Using Quantum ESPRESSO with PBEsol, we search for the biaxial strain in the (001) plane at which the longitudinal speed of sound of GaAlP2 (P-4m2) equals 6.934 km/s within 0.010 km/s. The set of available settings is limited to -2, -1, 0, +1 and +2 %.

The first run, at 0 %, gives 6.838 km/s.
The value is too low. A second run, at -1 %, is needed to see which direction helps, and it gives 6.889 km/s.
A linear estimate from the last two runs puts the target at about -1.9 %. The nearest setting we can use is -2 %, giving 6.937 km/s.
This is within the tolerance, so the search stops here.